### A search for a set electron affinity across films that contain oxygen

Among 10 films that contain oxygen, we look for one whose electron affinity equals 3.83 eV within 0.07 eV. GPAW 26.7.0 calculates the electron affinity at the PBE level for one candidate at a time. We relax all structures with LDA before these calculations. The following table gives the band gap of the candidates, taken from earlier calculations.

<table>
<tr><th>candidate</th><th>crystal structure</th><th>film</th><th>band gap (eV)</th></tr>
<tr><td>HfSnO4(100)</td><td>Cmmm</td><td>6.7 Å</td><td>1.861</td></tr>
<tr><td>ZrHfO4(010)</td><td>Pc</td><td>15.0 Å</td><td>3.538</td></tr>
<tr><td>LiNbO3(0001)</td><td>–</td><td>9 Å, Li at the surface</td><td>4.077</td></tr>
<tr><td>KLiNb2O6(0001)</td><td>–</td><td>9 Å, K at the surface</td><td>2.802</td></tr>
<tr><td>CO2(100)</td><td>P4_12_12</td><td>9.9 Å</td><td>4.334</td></tr>
<tr><td>GaPO4(110)</td><td>C222_1</td><td>4.8 Å</td><td>4.598</td></tr>
<tr><td>LiNb2HO6(0001)</td><td>–</td><td>9 Å, H at the surface</td><td>3.445</td></tr>
<tr><td>TiO2(001)</td><td>P4_2/mnm</td><td>8.8 Å</td><td>2.446</td></tr>
<tr><td>ZrTiO4(100)</td><td>I-4m2</td><td>7.7 Å</td><td>3.087</td></tr>
<tr><td>InCuO2(11-20)</td><td>P6_3/mmc</td><td>4.9 Å</td><td>0.274</td></tr>
</table>

Within films that contain oxygen, a larger band gap mostly means a smaller electron affinity, as earlier results show. This trend steers the selection.

The search begins with InCuO2(11-20). Its electron affinity comes out at 4.09 eV. Too high. The next choice is TiO2(001), with a larger band gap of 2.446 eV, and it returns 3.83 eV. That value meets the target, which identifies this crystal and ends the search.